Among 16 crystals that contain calcium, one with a maximum zone-centre phonon frequency without LO shift of 699.0 cm⁻¹ is sought. The tolerance is 20.0 cm⁻¹. Calculations run one by one with SevenNet 0.13.0 and SevenNet-l3i5.

The volume per atom of every candidate is known from earlier calculations. It is listed below.

```json
[
  {"candidate": "BaCaW2S6 (P4/mmm)", "volume per atom (Å³)": 22.150},
  {"candidate": "CaSc2ZrO6 (R32)", "volume per atom (Å³)": 12.584},
  {"candidate": "CaAg2P2 (I4/mmm)", "volume per atom (Å³)": 19.110},
  {"candidate": "BaCaRu2O6 (P4/mmm)", "volume per atom (Å³)": 12.721},
  {"candidate": "Ca2LiLaTi4O12 (I4/mmm)", "volume per atom (Å³)": 11.787},
  {"candidate": "Ca3MgO4 (P4/mmm)", "volume per atom (Å³)": 13.166},
  {"candidate": "CaMg2HgS4 (R3m)", "volume per atom (Å³)": 20.345},
  {"candidate": "Na3CaLaSe4 (P-43m)", "volume per atom (Å³)": 32.854},
  {"candidate": "CaW2PbS6 (P4/mmm)", "volume per atom (Å³)": 21.671},
  {"candidate": "CaZn5O6 (P-4m2)", "volume per atom (Å³)": 13.194},
  {"candidate": "CaSc2HfO6 (R32)", "volume per atom (Å³)": 12.491},
  {"candidate": "CaCuSe2 (P4/mmm)", "volume per atom (Å³)": 23.152},
  {"candidate": "Ca2ZrSnO6 (Pm)", "volume per atom (Å³)": 14.270},
  {"candidate": "CaSc2HfO6 (R3)", "volume per atom (Å³)": 12.748},
  {"candidate": "Ca5Zn2O7 (C2/m)", "volume per atom (Å³)": 13.008},
  {"candidate": "CaPb2O5 (C2/c)", "volume per atom (Å³)": 16.156}
]
```

The choice of candidate follows a rule for crystals that contain calcium. In earlier results, a larger volume per atom mostly came with a lower maximum zone-centre phonon frequency without LO shift.

1. For Ca3MgO4, the first candidate, the maximum zone-centre phonon frequency without LO shift is 563.3 cm⁻¹.
2. A result that is too low calls for a smaller volume per atom. The candidate Ca2LiLaTi4O12 has 11.787 Å³. It yields 838.5 cm⁻¹.
3. The linear estimate from the last two results is a volume per atom of roughly 12.486 Å³. CaSc2HfO6 (R32), with 12.491 Å³, is the closest of those left, and its result is 686.6 cm⁻¹.

This crystal meets the target of 699.0 cm⁻¹. The search ends here.